## Finding the strain along [001] under uniaxial stress that gives ZrHfPb2O6 (Pmm2) a chosen mean nearest-neighbour distance

We want the mean nearest-neighbour distance of ZrHfPb2O6 (Pmm2) at 2.1520 Å, within 0.0005 Å. Calculations with PBE in VASP 6.6.1 tell us which strain along [001] under uniaxial stress achieves this. Runs are available at -1.6, -0.8, 0, +0.8 and +1.6 % and at no other setting, so the answer must be one of these.

The first run, at 0 %, gives 2.1494 Å. Too low. With only one run we lack a direction, so we calculate at -1.6 % and find 2.1536 Å.

We fit a straight line to the last two runs and read off about -0.99 %. The run at -0.8 %, nearest to that, gives 2.1518 Å. That value lies close enough to the target, 2.1520 Å, and we stop after three runs.